**Screening crystals of space group P3m1 for a target density of states near the Fermi level**

The search covers 14 crystals of space group P3m1, with the goal of a density of states near the Fermi level of 0.095 states/eV per atom within 0.020 states/eV per atom. One candidate at a time is calculated with LDA, run in GPAW. The calculations start from structures that had previously been relaxed with r2SCAN+D3(BJ).

Each candidate's mean atomic mass, which is already available, is given in the table below.

| candidate | mean atomic mass (u) |
|---|---|
| Zn3SiSe | 60.6 |
| GaB2PN2 | 25.1 |
| Ta2WSe4S2 | 102.9 |
| TaWSe2S2 | 97.8 |
| AlB2PN2 | 17.9 |
| Ta2ReSe4S2 | 103.1 |
| ReMoSe2S2 | 84.0 |
| InB2PN2 | 32.6 |
| ZrTiSeS3 | 52.4 |
| NbWTe2Se2 | 115.0 |
| TaWSeS3 | 90.0 |
| TaPt2Te3Se3 | 132.3 |
| TiSn2Se3S3 | 68.7 |
| SnTeS | 92.8 |

Previous work on crystals of space group P3m1 indicates that a higher mean atomic mass usually accompanies a higher density of states near the Fermi level. This relation helps decide which candidate to try next.

The first calculation, for TaPt2Te3Se3, yields a density of states near the Fermi level of 0.468 states/eV per atom. The result lies above the target, so the next choice is TiSn2Se3S3, with a lower mean atomic mass of 68.7 u. This gives 0.103 states/eV per atom. The result falls within the tolerance, so this crystal is the one sought, found after two runs.